The biaxial strain in the (001) plane at which the density of WMoO6 (Fm-3m) comes to 5.52 g/cm³, within 0.02 g/cm³, is sought. Calculations were performed with PBEsol in GPAW 26.7.0. No settings other than 0, +1, +2 and +3 % were considered in the calculations.

At +3 %, the first run yields 5.41 g/cm³. The next run used +1 %, which gave 5.61 g/cm³. This setting was chosen on the side indicated by physics, since stretching a crystal usually lowers its density and the preceding value was too low. A linear estimate through the last two results gives about +1.9 %. The closest available setting, +2 %, is used next and yields 5.51 g/cm³. This value lies within the tolerance, so the search was concluded after three runs.